The minimum direct gap of KMgF3 (cubic perovskite) depends on the biaxial strain in the (110) plane. Target: 11.462 eV, tolerance 0.010 eV. Each run is a G0W0@PBE calculation in VASP. Geometry relaxation was done with a different method, PBE, before these calculations. Results can be obtained only for -1, -0.5, 0, +0.5 and +1 %.

We begin at -0.5 % and get 11.427 eV. That is too low. One run does not show which way to go, so a second run is made at +0.5 %. It gives 11.318 eV. The last two points, joined by a straight line, hit the target near -0.82 %. Next run: -1 %. Result: 11.463 eV. Result accepted: -1 %, with 11.463 eV. Total: three runs.